## Finding a crystal with the right Fermi velocity among crystals that contain yttrium

Among 8 crystals that contain yttrium, we are looking for one with a Fermi velocity of 4.26 ×10⁵ m/s, within 0.10 ×10⁵ m/s. We compute the Fermi velocity for one crystal after another, using LDA in FLEUR. We took the structures as relaxed with PBE and did not relax them again.

To guide the choice we have the mean atomic mass for all candidates, as listed here.

| candidate | structure | mean atomic mass (u) |
|---|---|---|
| YHF | half-Heusler | 36.30 |
| YZn | CsCl type | 77.14 |
| YCu | CsCl type | 76.23 |
| YMg | CsCl type | 56.61 |
| YAu | CsCl type | 142.94 |
| YAg | CsCl type | 98.39 |
| YSi | Cmcm | 58.50 |
| YBi | rock salt | 148.94 |

Earlier results for crystals that contain yttrium show that those with a higher mean atomic mass mostly have a higher Fermi velocity, and we use this to guide the choice.

The first candidate is YAg, which gives 5.40 ×10⁵ m/s. Too high. YCu, whose mean atomic mass is 76.23 u, is lower in mean atomic mass and gives 5.68 ×10⁵ m/s. With YCu we actually got further from the target, which the rule of thumb didn't predict. Clearly the mean atomic mass doesn't decide everything. Since the value is too high, the next candidate should have a lower mean atomic mass. We take YMg, with 56.61 u, which gives 2.79 ×10⁵ m/s. The linear estimate from the last two results is a mean atomic mass of about 66.59 u. We take YSi (58.50 u), the closest one left, and get 4.24 ×10⁵ m/s. This result is close enough to 4.26 ×10⁵ m/s, which makes it the crystal we were after.